# Finding a crystal with a chosen band gap among crystals that contain oxygen

Task: among 11 crystals that contain oxygen, find one with a band gap of 4.8 eV, within 0.3 eV. I compute one candidate at a time, using r2SCAN+D3(BJ) in the unnamed code. Earlier calculations give the formation energy of each candidate:

| candidate | structure | formation energy (eV/atom) |
|---|---|---|
| Al2O3 | Cmc2_1 | -3.22 |
| Li3AlGa2O6 | Cm | -2.27 |
| CO2 | R-3c | -1.40 |
| H3C4S2NO | P-1 | -0.20 |
| Al2O3 | R-3c | -3.36 |
| H3Se2C4NO | P-1 | -0.10 |
| IrO2 | rutile | -0.95 |
| H2C6S2I2O | P-1 | 0.02 |
| BaTiO3 | P4mm | -3.46 |
| H8C9O | P2_1/c | -0.15 |
| Ca2SiO4 | I4/mmm | -3.25 |

Previous results for crystals that contain oxygen link formation energy and band gap. Those with a higher formation energy mostly have a smaller band gap, and I choose on that basis.

I begin with Al2O3 (R-3c) and get a band gap of 7.2 eV. The result is above the target, so the next pick has a higher formation energy. That is Li3AlGa2O6, with -2.27 eV/atom, and it gives 1.8 eV. Linear estimate: the target lies near a formation energy of -2.88 eV/atom. The closest remaining candidate is Al2O3 (Cmc2_1) (-3.22 eV/atom), which gives 5.0 eV. This crystal meets the target. Done after three runs.